For Bi2Sb4Te9 (single layer), the share of Te replaced by Se is sought at which the electron affinity equals 4.94 eV to within 0.02 eV. Each run uses PBE in VASP 6.6.1. The geometries were taken from an earlier relaxation with r2SCAN. Calculations are available only at 0, 33.3, 88.9 and 100 %.

The first run, at 100 %, gives 5.00 eV.

With the extreme setting already giving too high a value, only settings in one direction are left to test. Next is 88.9 %, with a result of 4.95 eV.

This run is within the tolerance, and the search concludes after two runs.